Target: an ionisation energy of 4.0 eV, within 0.1 eV, for one of 11 films that contain silicon. Calculations are done one at a time with HSE06 in VASP. Relaxation of the structures was done separately, with PBE, before the runs listed here.

From previous calculations, the band gap of each candidate is listed below.

\begin{tabular}{lrrr}
\hline
candidate & crystal structure & film & band gap (eV) \\
\hline
Mg6SiGeSn(100) & Imm2 & 4.6 Å & 0.9 \\
Si2GeN4(001) & P2\_1/m & 13.6 Å & 2.6 \\
Si3GeSn2(100) & Imm2 & 6.2 Å, H-capped & 1.6 \\
ZnSiN2(100) & Pna2\_1 & 7.9 Å & 3.3 \\
Si5SnC6(10-10) & P31m & 14.3 Å & 2.6 \\
Si3Ge(010) & P2\_1/m & 3.9 Å, H-capped & 3.6 \\
K2SiBrF5(110) & – & 12 Å, Br at the surface & 2.8 \\
HfSiTe4(110) & Cmc2\_1 & 3.8 Å & 2.2 \\
MgSiO3(11-20) & R3c & 9.8 Å & 5.1 \\
BeSiN2(110) & I-42d & 5.8 Å & 4.3 \\
SiC(110) & zinc blende & 15.5 Å, H-capped & 2.6 \\
\hline
\end{tabular}

Choice of candidate uses a trend from earlier results: among films that contain silicon, those with a larger band gap mostly have a higher ionisation energy.

1. The first calculation, for Si3Ge(010), gives 6.1 eV.
2. To bring the value down, Si3GeSn2(100) is chosen (band gap 1.6 eV, smaller). Result: 5.0 eV.
3. The result is above target. Next comes Mg6SiGeSn(100), whose band gap is smaller at 0.9 eV, and it gives 4.0 eV.

This is the crystal that was looked for, so the search stops here.